The aim is to find the pressure at which the mean nearest-neighbour distance of TiAl (P4/mmm) reaches 2.777 Å, within 0.003 Å. Calculations with PBEsol in Quantum ESPRESSO are used to answer this. The choice is limited to 0, 2, 4, 6 and 8 GPa, because runs were possible only at these settings.

We start at 0 GPa, which gives 2.794 Å. Up to this point the value was too high. It is known that pressure usually brings the atoms closer together, so the search moved to 4 GPa and obtained 2.765 Å. A straight line through the last two runs reaches the target at about 2.3 GPa. The nearest available setting is 2 GPa, which gives 2.779 Å. This is within the tolerance, so the search ended after three runs.